# Finding the strain along [100] under uniaxial stress at which Ti2Ta2NiRu5 (P4mm) reaches a target volume per atom

Which strain along [100] under uniaxial stress gives Ti2Ta2NiRu5 (P4mm) a volume per atom of 14.79 Å³, allowing 0.01 Å³? The answer comes from calculations with PET-OMat-S, run in UPET. Runs can only be done at -3.6, -2.4, -1.2 and 0 %. Nothing in between is available.

The search begins at -1.2 %, with a result of 14.72 Å³. The value so far is too low. Since stretching a crystal usually gives it more volume, the next run moves to 0 %, which gives 14.79 Å³. The target of 14.79 Å³ is met within the tolerance, and the search finishes after two runs.